For HfTiMo2O8 (P2/m), the task is to find the pressure at which the volume per atom equals 11.77 Å³ to within 0.02 Å³. The runs below are MACE-MPA-0 calculations done in MACE 0.3.16. You may choose only among 0, 2.5, 5 and 7.5 GPa, since no other settings can be run.

The search begins with a run at 0 GPa, which gives 12.06 Å³. We know that pressure lowers the volume per atom. With the current value too high, this points to 2.5 GPa as the next setting, which gives 11.91 Å³. If we draw a straight line through the last two results, it meets the target at roughly 4.8 GPa. We use the closest setting, 5 GPa, and obtain 11.77 Å³. With this result close enough to 11.77 Å³, the search ends after three runs.